To find at which biaxial strain in the (001) plane the band gap of Al3InN4 (Pm) comes to 2.09 eV, within 0.01 eV, we ran calculations with rev-vdW-DF2 in CP2K. All calculations used structures that had been relaxed beforehand with PBEsol. The available settings are limited to 0, +1, +2 and +3 %, and no runs are possible between or beyond them.

We start at 0 %, which gives 2.13 eV. The starting setting sat at the edge of what is available, and the value it produced is too high. That leaves only settings on one side. Running +2 % next gives 2.05 eV. The straight line through the last two points crosses the target at about +1.0 %. Running at +1 %, the closest available setting, gives 2.09 eV. This meets the tolerance, and no further runs are needed.